A target density among crystals that contain potassium

We look for a density of 5.34 g/cm³, within 0.10 g/cm³, among 11 crystals that contain potassium. One crystal is calculated at a time. The method is PBEsol, and the program is the unnamed code.

The mean atomic masses of all candidates are known in advance. They are shown below.

| candidate | structure | mean atomic mass (u) |
|---|---|---|
| KLaCrO3 | Imm2 | 46.33 |
| KBiO2 | R-3m | 70.02 |
| KBe2BO3F2 | R32 | 17.10 |
| KClO3 | P2_1/m | 24.51 |
| KScZr2O6 | Amm2 | 36.25 |
| K4Se5S | Cm | 58.33 |
| K2IrF6 | P-3m1 | 42.71 |
| K2Ge2Pb2O7 | P-3 | 57.68 |
| KLaSn2Se6 | P4/mmm | 88.93 |
| K2TiWO6 | Amm2 | 40.59 |
| KLaTi2Se6 | P4/mmm | 74.76 |

Earlier results for crystals that contain potassium show a trend. Those with a higher mean atomic mass mostly have a higher density. This trend guides the choice of candidates.

Candidate one is KBiO2. Its calculated density is 6.76 g/cm³. This is too high. So a crystal with a lower mean atomic mass is next: K2IrF6, with 42.71 u. It gives 4.80 g/cm³. A straight line through the last two results puts the target at a mean atomic mass of about 50.23 u. Of the crystals left, KLaCrO3 comes nearest, with 46.33 u. It gives 5.33 g/cm³. The search is complete after three runs. This crystal meets the target.